Goal: find the strain along [111] under uniaxial stress at which CdS (zinc blende) has a volume per atom of 25.36 Å³ (±0.02 Å³). All runs used PBE+D4 in CP2K. Runs are only available at 0, +1.2, +2.4 and +3.6 %.

Starting at +1.2 %: 25.32 Å³. The value is too low, and since stretching a crystal usually gives it more volume, the next run uses +3.6 %. It gives 25.53 Å³. Since the target falls between +1.2 % and +3.6 %, I tried +2.4 % in between and got 25.42 Å³. Neither +1.2 % nor +2.4 % gets within the tolerance of the target, although 25.36 Å³ lies between their results and no setting exists between them. +1.2 % is closest with 25.32 Å³, and interpolating between the two gives about +1.7 %.

Full list of runs, in the order in which they were done:

```
strain (%)  volume per atom (Å³)
1.2                        25.32
3.6                        25.53
2.4                        25.42
```